We look for the strain along [001] under uniaxial stress that brings the volume per atom of PbO2 (Pa-3) to 13.13 Å³ (tolerance 0.01 Å³), calculating with TM in VASP 6.6.1. Calculations can be done at 0, +1.5, +3 and +4.5 % and at no other setting.

A first run at +3 % comes out at 13.24 Å³.

We are too high at the moment. Since stretching a crystal usually gives it more volume, +1.5 % is the sensible next step. It comes out at 13.18 Å³.

Drawing a straight line through the last two results gives roughly +0.3 %. The nearest setting we can use is 0 %, and it gives 13.12 Å³.

Close enough to the target of 13.13 Å³. The search ends after three runs.

For reference, the full set of runs in the order they were done:

\begin{tabular}{lr}
\hline
strain (\%) & volume per atom (Å³) \\
\hline
3 & 13.24 \\
1.5 & 13.18 \\
0 & 13.12 \\
\hline
\end{tabular}